Finding the pressure that sets the mean nearest-neighbour distance of KBr (rock salt)

This search looks for the pressure at which the mean nearest-neighbour distance of KBr (rock salt) comes to 3.195 Å, within 0.010 Å. Each run uses r2SCAN+D3(BJ) in GPAW 26.7.0. Only the values 0, 1.5, 3 and 6 GPa can be sampled in the calculations.

We start at 0 GPa. The result is 3.268 Å. The value is too high at this point. We moved to 3 GPa, since pressure usually brings the atoms closer together. The new value is 3.134 Å. A straight line through the last two runs reaches the target at about 1.6 GPa. The nearest available setting is 1.5 GPa, which gives 3.191 Å. This result lies close enough to the target of 3.195 Å. The search stops after three runs.